How to pick, from crystals of space group P4/mmm that contain sulfur, a crystal with a given density

Our question is which of 12 crystals of space group P4/mmm that contain sulfur has a density of 5.34 g/cm³, allowing a tolerance of 0.20 g/cm³. We calculate the density with LDA in CP2K 2026.2, one candidate after another. The table below gives the mean atomic mass of each candidate, a value we already know before the search begins.

| candidate | mean atomic mass (u) |
|---|---|
| Hg2TeS | 140 |
| Sn2SeS | 87 |
| Zn2TeS | 73 |
| GaInS2 | 62 |
| MgPbSeS | 86 |
| PbSnS2 | 98 |
| TlCu4S3 | 69 |
| HgPbSeS | 130 |
| In2SeS | 85 |
| Ge4Se3S | 70 |
| SeS | 56 |
| ZnSnS2 | 62 |

For crystals of space group P4/mmm that contain sulfur, earlier results suggest that a higher mean atomic mass usually goes together with a higher density. This gives us a useful hint about which candidate to try next.

We begin with Zn2TeS, whose density comes out as 6.32 g/cm³. Since the result is too high, the next candidate should have a lower mean atomic mass. SeS, at 56 u, gives 4.89 g/cm³. This is too low, so we next try a crystal with a higher mean atomic mass: GaInS2, whose mean atomic mass is 62 u. It gives 5.35 g/cm³. That is close enough to 5.34 g/cm³, which makes this crystal the one we wanted. We needed three runs to find it.